The density of SiGe4Sn (P3m1) depends on the biaxial strain in the (11-20) plane. The setting at which it reaches 4.90 g/cm³, within 0.01 g/cm³, is located here by calculations with GFN1-xTB in tblite 0.8.0. It should be understood that results can be obtained solely at -2.25, -1.5, -0.75 and 0 %.

The initial run is made at 0 %. It gives 4.82 g/cm³. At this stage the result is too low. It is known that stretching a crystal usually lowers its density, and the search therefore moves to -0.75 %, where the value is 4.86 g/cm³.

A linear estimate from the last two results places the target near -1.50 %. The run is therefore made at -1.5 %, the closest setting available, and yields 4.90 g/cm³. The deviation from the target is within the tolerance, and the search ends here.